The aim of this experiment is to find the biaxial strain in the (111) plane at which Zn3BeTe4 (P-43m) has a band gap of 1.598 eV, with a tolerance of 0.020 eV. The runs use WC in GPAW. The geometries come from a prior relaxation with r2SCAN, a method other than the one used for the properties. Within this protocol, a run can be made at each of -0.75, 0, +0.75 and +1.5 %, and at no setting outside this list.

Starting at -0.75 %, the result is 1.670 eV.

The value obtained at the extreme setting used first is too high. This leaves only the settings on one side to be examined, beginning with 0 %, for which the calculation gives 1.641 eV.

The value moved toward the target but did not reach it. Going further, to +0.75 %, gives 1.535 eV.

The search ends without a match. Between 0 % and +0.75 % there is no further setting, and the target of 1.598 eV lies between their results. Neither is close enough. The nearer result belongs to 0 %, namely 1.641 eV. Interpolating linearly, the target would be reached at about +0.30 %.